**Matching a wanted ionisation energy within films that contain lead**

The task is to find which of 10 films that contain lead reaches an ionisation energy of 6.85 eV ±0.09 eV. Candidates are run one by one with PBE in GPAW with local orbitals.

Here are the candidates with their band gap, taken from earlier calculations:

| candidate | crystal structure | film | band gap (eV) |
|---|---|---|---|
| PbSbAsO6(11-20) | P312 | 7.8 Å | 2.38 |
| SrPbCl4(11-20) | R-3m | 10.0 Å | 4.07 |
| CaPbB4C4(100) | I422 | 8.1 Å | 0.49 |
| MgSnPb4S6(110) | P2/m | 3.6 Å | 0.31 |
| BaPbCl4(110) | – | 10 Å, Pb at the surface | 3.50 |
| PbSe(110) | rock salt | 8.8 Å | 1.14 |
| SnPbTeS(11-20) | R3m | 8.8 Å | 0.98 |
| CdPbTeSe(11-20) | R3m | 8.7 Å | 1.68 |
| MgPbTeSe(11-20) | R3m | 8.5 Å | 1.55 |
| Pb2ClOF(110) | Cmme | 10.6 Å | 2.71 |

The choice uses a trend from earlier results for films that contain lead: where the band gap is larger, the ionisation energy is mostly higher too.

Starting with Pb2ClOF(110): 5.47 eV.

Fell short. Next, SrPbCl4(11-20), whose band gap is larger at 4.07 eV, gives 6.78 eV.

This crystal fits, so the search stops.